At which biaxial strain in the (100) plane does the mean nearest-neighbour distance of Hf3TiN4 (Cmmm) come to 2.245 Å, within 0.002 Å? Calculations with PBE in VASP give the answer. Calculations are available only at the following settings: -2, -1, 0, +1 and +2 %.

Starting at 0 %, we obtain 2.232 Å. We know that stretching a crystal usually moves its atoms apart. With the value too low, the next run uses +1 % and gives 2.240 Å. A linear estimate from the last two runs puts the target near +1.6 %. We use the closest available setting, +2 %, and get 2.245 Å. With this result the target of 2.245 Å is met, and the search ends.